**Matching a desired gap between filled and empty levels within a set of selenium-doped crystals**

We look for a crystal among 11 selenium-doped crystals whose gap between filled and empty levels is 0.214 eV, to within 0.040 eV. Each candidate is calculated in turn with PBE+D3(BJ), using VASP.

Previous calculations have established the change in volume per atom of each candidate. These values are collected here.

```
candidate  crystal structure                      defect  change in volume (%)
Al3AsP2                 P3m1  Se-doped, cell of 48 atoms                 0.498
CdHgI2Br2              P-4m2  Se-doped, cell of 24 atoms                −1.826
WMoTe2S2                P3m1  Se-doped, cell of 24 atoms                 1.059
BiSbTe2                 P3m1  Se-doped, cell of 36 atoms                −0.786
BiSBr                   Pnma  Se-doped, cell of 24 atoms                 1.192
ZrNCl                   R-3m  Se-doped, cell of 24 atoms                 0.699
HfSnS4                  P3m1  Se-doped, cell of 24 atoms                 1.011
Te                    P3_121  Se-doped, cell of 27 atoms                −1.261
TiIN                    Pmmn  Se-doped, cell of 24 atoms                −1.481
NbCl4                   C2/m  Se-doped, cell of 30 atoms                 0.982
CuI                     P3m1  Se-doped, cell of 36 atoms                −1.235
```

Earlier results for selenium-doped crystals show that those with a larger change in volume per atom mostly have a larger gap between filled and empty levels. This guides the choice of the next candidate.

1. The search begins with Se-doped TiIN. Its calculated gap between filled and empty levels is 0.000 eV.
2. This is too low, so a crystal with a larger change in volume per atom is next: Se-doped CuI, whose change in volume per atom is −1.235 %. It gives 0.000 eV.
3. To bring the value up, we go to a larger change in volume per atom. The candidate Se-doped BiSbTe2, at −0.786 %, gives 0.000 eV.
4. Since the value is too low, the next candidate is Se-doped Al3AsP2, with a larger change in volume per atom of 0.498 %. Its result is 0.000 eV.
5. The result lies below the target. We therefore move to a larger change in volume per atom and calculate Se-doped NbCl4 (0.982 %), which yields 0.191 eV.

The search is complete after five runs, with this crystal as the result.